The task is to find, among 11 crystals of three elements, a crystal with a minimum direct gap of 2.6 eV, within 0.1 eV. The minimum direct gap is computed for one candidate after another, using r2SCAN in VASP. The geometries used here come from an earlier relaxation with PBEsol. The mean atomic mass of each candidate is already known. It is listed below.

| candidate | structure | mean atomic mass (u) |
|---|---|---|
| HfSi3C4 | P3m1 | 38.85 |
| Al7GaN8 | Cm | 23.17 |
| Li2CuCl3 | P-3m1 | 30.63 |
| LuSF | R-3m | 75.34 |
| Al6As5P | P3m1 | 47.29 |
| ZrHfSe4 | P-4m2 | 97.60 |
| Al5InSb6 | P3m1 | 81.69 |
| NaCoO2 | R-3m | 28.48 |
| AlBN2 | P-4m2 | 16.45 |
| Al4AsP3 | R3m | 34.47 |
| Mg2SiO4 | spinel | 20.10 |

We can use a trend found in earlier results for crystals of three elements. In these crystals, the minimum direct gap is mostly smaller where the mean atomic mass is higher. That guides our choice.

1. A first calculation for Li2CuCl3 yields a minimum direct gap of 3.2 eV.
2. Too high. Next comes Al6As5P, with a higher mean atomic mass of 47.29 u. It yields 2.5 eV.

The tolerance is met. We have found the crystal after two runs.